Searching crystals of four elements for a target net spin moment per atom

Which of 10 crystals of four elements has a net spin moment per atom of 0.50 μB, within 0.04 μB? You calculate the net spin moment per atom for one candidate at a time with PBEsol in VASP 6.6.1.

Previous calculations supply the mean nearest-neighbour distance of all candidates, listed below.

```
candidate   structure  mean nearest-neighbour distance (Å)
MgCdCu2O4        P3m1                                1.996
Sr2FeMoS6       Fm-3m                                2.503
BaSrRhO4         I4mm                                2.156
Ca2VGeO6       P4/mmm                                2.021
CoNiAs2O6        P4mm                                1.890
Mn3HgTe2S2       P3m1                                2.499
MnFeNi2Pt4     I4/mmm                                2.640
Ti4Cr2CN        P-3m1                                2.231
Al2Co2CuPt      P-4m2                                2.432
La2HfMnO6      P4/mmm                                2.097
```

The choice follows a trend from earlier results for crystals of four elements. Where the mean nearest-neighbour distance is larger, the net spin moment per atom is mostly larger as well.

First you compute Mn3HgTe2S2 and get 1.83 μB.

To bring the value down, you take CoNiAs2O6, with a smaller mean nearest-neighbour distance (1.890 Å), and obtain 0.13 μB.

Joining the last two results by a straight line, you expect the target at a mean nearest-neighbour distance of about 2.023 Å. You pick Ca2VGeO6, at 2.021 Å, and get 0.08 μB.

The result for Ca2VGeO6 moves away from the target, against the rule of thumb, so the mean nearest-neighbour distance is not all that counts. The search continues. Since the value falls short of the target, Ti4Cr2CN comes next, with a larger mean nearest-neighbour distance of 2.231 Å. It gives 0.50 μB.

That matches the target of 0.50 μB, and the search ends after four runs.